### Screen of crystals that contain strontium by formation energy

The target is a formation energy of −1.7836 eV/atom, with a tolerance of 0.1000 eV/atom, among 11 crystals that contain strontium. Each candidate is calculated in turn with PBEsol in SIESTA.

The following table lists the known mean atomic mass of each candidate.

| candidate | structure | mean atomic mass (u) |
|---|---|---|
| SrMnSi | P4/nmm | 56.9 |
| Sr2TaAlO6 | P4/mmm | 47.9 |
| SrAg2S2 | P-3m1 | 73.5 |
| SrCaZr2O6 | I-42m | 40.6 |
| SrPd2As2 | I4/mmm | 90.1 |
| Sr4MgCdSi4O14 | P-4 | 34.3 |
| BaSrZr2O6 | Amm2 | 50.3 |
| Sr4Li4Al3Sn | P3m1 | 48.2 |
| Ba3SrCu4O8 | Cm | 55.1 |
| Sr2MnFeO6 | P4/mmm | 38.2 |
| Sr2HfSnO6 | I4/m | 56.8 |

Guided by earlier results for crystals that contain strontium, the search assumes that a higher mean atomic mass mostly means a higher formation energy.

The first candidate is SrCaZr2O6, and its formation energy comes out as −3.5599 eV/atom. With the result too low, SrMnSi follows, having a higher mean atomic mass of 56.9 u. It gives −0.3461 eV/atom. By a linear estimate from the last two results, the target corresponds to a mean atomic mass of about 49.6 u. Among those left, BaSrZr2O6 is nearest with 50.3 u. It gives −3.5088 eV/atom. Following a straight line through the previous two results, a mean atomic mass of about 53.9 u should hit the target. The candidate nearest to that is Ba3SrCu4O8 (55.1 u), giving −1.7796 eV/atom. Here the search is complete. This is the crystal that matches −1.7836 eV/atom.